Question: which of 12 crystals that contain magnesium has a Young's modulus of 71.40 GPa, within 4.00 GPa? We calculate the Young's modulus one candidate at a time, using rev-vdW-DF2 in VASP.

Earlier calculations give the mean nearest-neighbour distance of each candidate. The table below lists them.

```
candidate            mean nearest-neighbour distance (Å)
MgCl2 (R-3m)                                      2.5064
MgS (rock salt)                                   2.5990
Mg3H4O5 (P-3m1)                                   1.3474
MgC2 (rutile)                                     1.5529
MgZn3I8 (P-3m1)                                   2.8660
MgGa2Se4 (R-3m)                                   2.4349
Mg2Al2Te2S3 (P-3m1)                               2.4374
Mg3ICl5 (P31m)                                    2.5408
MgPbO2 (P4mm)                                     2.1048
MgCl2 (CdI2 type)                                 2.5055
MgH2O2 (P-3m1)                                    1.1993
MgCdO2 (P4/nmm)                                   2.1264
```

Among crystals that contain magnesium, a larger mean nearest-neighbour distance mostly goes with a lower Young's modulus. This comes from earlier results. It helps us pick the next candidate.

For MgZn3I8, the first candidate, we get 25.21 GPa. Below target. The next choice is MgGa2Se4, with a smaller mean nearest-neighbour distance of 2.4349 Å. Its result is 46.64 GPa. The last two results suggest, by a straight line, a mean nearest-neighbour distance of about 1.9368 Å. Among those left, MgPbO2 is nearest with 2.1048 Å. It yields 39.26 GPa. The result for MgPbO2 moved away from the target, against the rule of thumb. So the mean nearest-neighbour distance is not all that matters. Since the value is too low, we look for a smaller mean nearest-neighbour distance. MgC2 has 1.5529 Å. It gives 74.00 GPa. The result is close enough to the target. So this crystal is the one we wanted.